This search asks which of 14 crystals that contain tin reaches a volume per atom of 24.504 Å³, within 0.600 Å³. The volume per atom is computed for a single candidate at each step, with LDA in VASP. Below, each candidate is listed with its mean atomic mass, which we already know.

\begin{tabular}{lrr}
\hline
candidate & structure & mean atomic mass (u) \\
\hline
CaSn & Cmcm & 79 \\
GeSn5N8 & I-4 & 56 \\
CaSnO3 & R3m & 41 \\
Cu2HgSnSe4 & I-42m & 95 \\
NiAuPdSn & P3m1 & 120 \\
BaSr2Sn3O9 & P4/mmm & 54 \\
Ge5Sn2Se7 & C2/m & 82 \\
SnBiSbTe4 & R3m & 137 \\
GeSn3C2 & I-4m2 & 75 \\
SnH5CBr3N2 & Amm2 & 34 \\
Cu2AgSn & F-43m & 88 \\
SiGeSn2O8 & C2/m & 39 \\
CdSnTeSe & Pmm2 & 109 \\
NiAuSn2 & P-3m1 & 123 \\
\hline
\end{tabular}

Among crystals that contain tin, a higher mean atomic mass has mostly gone with a larger volume per atom in earlier results, which helps us decide what to try.

Our first calculation is for Cu2AgSn, and it gives a volume per atom of 15.027 Å³.

The value falls short, so we look for a higher mean atomic mass. SnBiSbTe4 has 137 u and gives 31.491 Å³.

A linear estimate from the last two results points to a mean atomic mass near 116 u. Among those left, NiAuPdSn is closest with 120 u, and its result is 17.229 Å³.

The last two results, joined by a straight line, call for a mean atomic mass of about 129 u. We take NiAuSn2, the nearest remaining match at 123 u, and get 18.769 Å³.

This search ends without a hit. The guiding rule, together with the four runs made, suggests a mean atomic mass somewhere from 123 u to 137 u, yet every candidate left to try sits outside that range. The nearest value came from NiAuSn2, at 18.769 Å³.